**Setting the mean nearest-neighbour distance of Rh (fcc) by strain along [001] under uniaxial stress**

The aim is to find the strain along [001] under uniaxial stress at which Rh (fcc) has a mean nearest-neighbour distance of 2.713 Å within 0.001 Å, using GFN1-xTB calculations in tblite 0.8.0. Runs are available only at -3, -2, -1 and 0 %.

The first run, at 0 %, gives 2.721 Å. The last result is too high. Given that stretching a crystal usually moves its atoms apart, the search continues with −2 %. The result there is 2.704 Å. From the last two runs, a straight line places the target at roughly −0.9 %, so the nearest available setting, −1 %, is run next and gives 2.712 Å. The search is complete after three runs, since this value is within the tolerance.